### Finding the biaxial strain in the (010) plane at which ScGaO3 (C2/m) reaches a target strain normal to the plane

At what biaxial strain in the (010) plane is the strain normal to the plane of ScGaO3 (C2/m) equal to −1.30 %, within 0.10 %? We answer with PET-OMat-S runs in UPET. The search is restricted to -2.4, -1.2, +1.2 and +2.4 %, since no other settings can be run.

Run 1, at −1.2 %, gives 0.72 %. The value is too high. We know that a crystal that is stretched in a plane usually gets thinner across it, so +2.4 % is the setting to try, and it yields −1.25 %. This lies within the tolerance, so the search ends after two runs.